A search over pressure for a chosen lattice parameter b of MgSiO3 (Cm)

For MgSiO3 (Cm), the question was at which pressure its lattice parameter b would equal 2.779 Å, to within 0.002 Å. Runs with PBEsol in VASP were made to answer it. Runs were possible at 0, 2.5, 5 and 10 GPa and at no intermediate or further settings.

Starting at 2.5 GPa, the first result was 2.809 Å.

The result up to this point had been too high. As pressure usually shortens the lattice parameters, 5 GPa lay on the side that should correct this, and it gave 2.799 Å.

A linear estimate from the last two runs put the target at about 10.0 GPa, so the next run was made at the nearest available setting, 10 GPa. It gave 2.780 Å.

The search was therefore finished, having reached 2.779 Å within the tolerance.

All runs described above are listed below in the order in which they were carried out.

<table>
<tr><th>pressure (GPa)</th><th>b (Å)</th></tr>
<tr><td>2.5</td><td>2.809</td></tr>
<tr><td>5</td><td>2.799</td></tr>
<tr><td>10</td><td>2.780</td></tr>
</table>